PBE calculations in VASP locate the strain along [100] under uniaxial stress that gives TaNbCN (Cm) a Fermi velocity of 3.329 ×10⁵ m/s, within 0.006 ×10⁵ m/s. We can run calculations only at -2.4, -1.2, 0, +1.2 and +2.4 %.

Starting at 0 %, the result is 3.342 ×10⁵ m/s. The value exceeds the target. A single run gives no direction, so we try -1.2 % next and get 3.382 ×10⁵ m/s. That moves away from the target, so we switch to +1.2 % on the other side and get 3.311 ×10⁵ m/s. The available settings do not include one that hits the target. Settings 0 % and +1.2 % are adjacent and their results enclose 3.329 ×10⁵ m/s, but both miss the tolerance. Setting 0 % gives the closer value, 3.342 ×10⁵ m/s. A straight line through the two results crosses the target at about +0.5 %.

For reference, the table lists each run described above in order of execution.

```
strain (%),mean Fermi velocity (×10⁵ m/s)
0,3.342
-1.2,3.382
1.2,3.311
```